At which shear strain between [110] and [001] does the mean nearest-neighbour distance of In2AsP (P-4m2) reach 2.565 Å, within 0.001 Å? We answer this with PBEsol calculations in Quantum ESPRESSO. Only the settings 0, +1.5, +3 and +4.5 % are available for runs.

The search begins at 0 %, which gives 2.575 Å. The first result, taken at an end of the range, was too high. That leaves settings on one side only, so we go on with +1.5 %, which yields 2.571 Å. We need to go further in the same direction. At +3 %, the result is 2.568 Å. A straight line through the last two runs reaches the target at about +4.5 %. The nearest available setting is +4.5 %, which gives 2.565 Å. This is within the tolerance, so the search stops here.